Finding the share of S replaced by Se that gives SnS2 (single layer) a target ionisation energy

The target here is an ionisation energy of 6.099 eV for SnS2 (single layer), accepted within 0.040 eV. Runs at different values of the share of S replaced by Se are calculated with LDA in GPAW until one meets it. Runs are available only at the following settings: 0, 50, 75 and 100 %.

At 0 %, the first calculation gives 6.877 eV. With the first run at the edge of the available settings already too high, the search can only continue in one direction. It proceeds to 75 %, where the result is 6.225 eV. A straight line through the last two runs reaches the target at about 89 %. The nearest available setting is 100 %, which gives 6.118 eV. This result is within the tolerance, so the search ends here.